Here the pressure is varied until the density of K3NaCr2O8 (P-3m1) lies within 0.020 g/cm³ of 2.771 g/cm³. Every run uses PET-OMat-S and the program UPET. Runs are available at 0, 1.5, 3, 4.5 and 6 GPa only, so the answer must be sought among these settings.

Starting at 0 GPa, the result is 2.644 g/cm³. Our value is too low at this stage. Since pressure raises the density, the next setting to try is 1.5 GPa, and it gives 2.771 g/cm³. This is within the tolerance, so the search stops here.